Dependence of the longitudinal speed of sound of AlNi (CsCl type) on share of Al replaced by In, with a search for a set value

The aim is to find the share of Al replaced by In that brings the longitudinal speed of sound of AlNi (CsCl type) to 6.33 km/s within 0.10 km/s, using PET-OMAD-S calculations performed in UPET. The available runs are restricted to the settings 0, 33.3, 66.7 and 100 %.

A first calculation at 33.3 % gives 5.36 km/s. The result lies below the target. To establish the direction, a second calculation is carried out at 66.7 %, which yields 4.68 km/s.

The last step led away from the target, so the search turns to the other side, at 0 %, which yields 6.26 km/s. This lies within the tolerance, and the search is complete after three runs.